In this example we had 13 crystals of four elements and wanted to find one with a Young's modulus of 76.16 GPa, within 7.00 GPa. We calculated the Young's modulus with PET-MAD-S 1.6 in UPET, one candidate at a time.

The mean nearest-neighbour distance of each candidate was already known from earlier calculations. We listed these values in the table below.

| candidate | structure | mean nearest-neighbour distance (Å) |
|---|---|---|
| TaNbWC3 | I4mm | 2.183 |
| Al2CdSnSb4 | Cm | 2.704 |
| Cd4TeSe2S | Cm | 2.627 |
| Cu2HgGeTe4 | Ama2 | 2.595 |
| NbWCO | Pmma | 2.121 |
| AlGa2Sb2As | C222_1 | 2.542 |
| Mg6BiSbAs2 | Fmm2 | 2.727 |
| Ga2BSbP2 | P1 | 2.176 |
| Sr2LuVO6 | P4/mmm | 2.113 |
| LaYPt4Si4 | P4mm | 2.590 |
| ScAlGa2N4 | P-42m | 1.944 |
| In4As2PN | P-42m | 2.376 |
| AlGa2As2P | P1 | 2.408 |

Our choice was guided by earlier results for crystals of four elements. In those, a larger mean nearest-neighbour distance had mostly come with a lower Young's modulus.

We began with Cd4TeSe2S and obtained a Young's modulus of 39.40 GPa. Since the value was too low, the next candidate needed a smaller mean nearest-neighbour distance. We took AlGa2Sb2As (2.542 Å), which gave 82.07 GPa. This crystal met the target of 76.16 GPa within the tolerance, so we stopped.